Finding the strain along [11-20] under uniaxial stress that gives Pb4Se3S (R-3m) the wanted density

Using PBEsol in VASP 6.6.1, we look for the strain along [11-20] under uniaxial stress at which Pb4Se3S (R-3m) reaches a density of 8.20 g/cm³, allowing 0.01 g/cm³ either way. The available settings are -1, 0, +1 and +2 %, and no others can be run.

At 0 %, the first calculation gives 8.22 g/cm³. We know that stretching a crystal usually lowers its density. With the current value too high, that points toward +1 %, which comes out at 8.20 g/cm³. This falls inside the tolerance, so the search is finished.